At what pressure does AlP (wurtzite) reach a change in volume per atom of −3.89 %, to within 0.10 %? Calculations with MACE-MPA-0 in MACE 0.3.16 can settle this. The choice is limited to 1, 2, 3 and 4 GPa, so any answer has to be one of those.

The run at 3 GPa is the starting point, and it yields −3.01 %. Too high, but a single run doesn't show the trend. A second run at 1 GPa gives −1.07 %.

From the last two results, a straight line hits the target at roughly 3.9 GPa. The nearest setting, 4 GPa, gives −3.91 %. That meets the target within the tolerance, and the search ends here.